This section finds the pressure at which the maximum zone-centre phonon frequency without LO shift of BaZrN2 (P4/nmm) comes to 779.55 cm⁻¹, within 3.00 cm⁻¹, using calculations with r2SCAN in the unnamed plane-wave code. Calculations are available only at 0, 4, 8, 12 and 16 GPa.

The calculation at 0 GPa, the first in the series, gives 713.24 cm⁻¹.

At the first setting, which lies at the edge of the range, the value was too low. The search continues on the only side left, with 4 GPa, and the result is 733.09 cm⁻¹.

On a straight line through the last two runs, the target falls at roughly 13.4 GPa. The next run is therefore at 12 GPa, which gives 766.55 cm⁻¹.

A straight line through the last two runs reaches the target at about 15.1 GPa. The nearest available setting is 16 GPa, which gives 780.74 cm⁻¹.

This meets the target of 779.55 cm⁻¹ within the tolerance, which ends the search.